Searching crystals of space group P6/mmm for a given elastic constant C44

Which of 8 crystals of space group P6/mmm has an elastic constant C44 of 76 GPa, within 7 GPa? To answer this, the candidates are calculated one at a time with LDA in GPAW 26.7.0.

The following table collects known values. It lists the mean nearest-neighbour distance of each candidate, as found in earlier calculations.

| candidate | mean nearest-neighbour distance (Å) |
|---|---|
| LuB2 | 2.086 |
| Li2Zn | 2.508 |
| Li2Pt | 2.459 |
| LaGa2 | 2.726 |
| WB2 | 1.945 |
| ScB2 | 2.021 |
| TaB2 | 1.981 |
| Hf | 2.881 |

The choice is guided by earlier results. For crystals of space group P6/mmm, those with a larger mean nearest-neighbour distance mostly show a lower elastic constant C44. The search starts with ScB2. It gives 206 GPa. This is too high. So the next candidate should have a larger mean nearest-neighbour distance. It is Li2Zn, with a mean nearest-neighbour distance of 2.508 Å. It gives 12 GPa. On a straight line through the last two points, the target lies at a mean nearest-neighbour distance of about 2.347 Å. Li2Pt, with 2.459 Å, is nearest among those left. Its result is 20 GPa. Since this is too low, LuB2 is chosen next. Its mean nearest-neighbour distance, 2.086 Å, is smaller. It gives 200 GPa. The search ended without a match. From the results so far and the search rule, the wanted crystal should have a mean nearest-neighbour distance between 2.086 Å and 2.459 Å. None of the untried candidates lies in that range. The closest result was that of Li2Pt, with 20 GPa.